We search for the strain along [1-100] under uniaxial stress at which the transverse strain of AlCu (WC type) equals 0.644 % within 0.060 %, using LDA in SIESTA. Runs can only be done at -2, -1, +1 and +2 %. Nothing in between is available.

The search begins at +1 %, with a result of -0.278 %. So far the result is too low. It is known that a crystal that is stretched in one direction usually shrinks across it. This points to -1 % as the next setting, and it gives 0.366 %. A straight line through the two latest runs crosses the target at about -1.9 %. The run at -2 %, nearest to this, gives 0.631 %. That is close enough to the target of 0.644 %, so the search stops here after three runs.